## A search of crystals of space group R3m that contain antimony for a given shear modulus

Out of 9 crystals of space group R3m that contain antimony, I looked for one with a shear modulus of 7.06 GPa, within 1.00 GPa. Each candidate was calculated in turn using PET-OMat-S in UPET 0.3.1.

Earlier calculations give the mean nearest-neighbour distance for every candidate, as shown in the following table.

```
candidate    mean nearest-neighbour distance (Å)
Mn2CoAuSb2                                  2.55
Al8SbAs2P5                                  2.41
GaIn2AuSb4                                  2.74
AlCdSbS                                     2.48
In8SbAs2P5                                  2.61
Ga8SbAs2P5                                  2.41
In3Au2Sb                                    2.90
Mn2CdPdSb2                                  2.71
Al2Ga2SbAs3                                 2.52
```

In earlier results for crystals of space group R3m that contain antimony, the mean nearest-neighbour distance and the shear modulus mostly move in opposite directions, with a larger mean nearest-neighbour distance going with a lower shear modulus, and this guided the choice.

The search started with Al8SbAs2P5, giving a shear modulus of 40.42 GPa. As this is too high, a crystal with a larger mean nearest-neighbour distance was needed, and GaIn2AuSb4, at 2.74 Å, gives 11.59 GPa. Since the result is too high, I moved to In3Au2Sb, whose mean nearest-neighbour distance is larger at 2.90 Å, and this gives 7.75 GPa. As this falls within the tolerance, this crystal is the one sought, and no further crystals were examined.